# NiS (NiAs type): finding the biaxial strain in the (0001) plane that gives a chosen minimum optical phonon frequency

This section determines the biaxial strain in the (0001) plane at which NiS (NiAs type) attains a minimum optical phonon frequency of 82.21 cm⁻¹, with a tolerance of 2.00 cm⁻¹. All runs use MACE-MPA-0 in MACE 0.3.16. Calculations can be run only at the settings -1, 0, +1 and +2 %.

The first run, at 0 %, gives 72.31 cm⁻¹. The value falls short of the target. To learn the direction, we try +1 %, which gives 59.94 cm⁻¹. The last two runs define a straight line. It meets the target at roughly -0.8 %, so the next run is at -1 %. The value is 82.55 cm⁻¹. This meets the target of 82.21 cm⁻¹ within the tolerance. The search stops after three runs.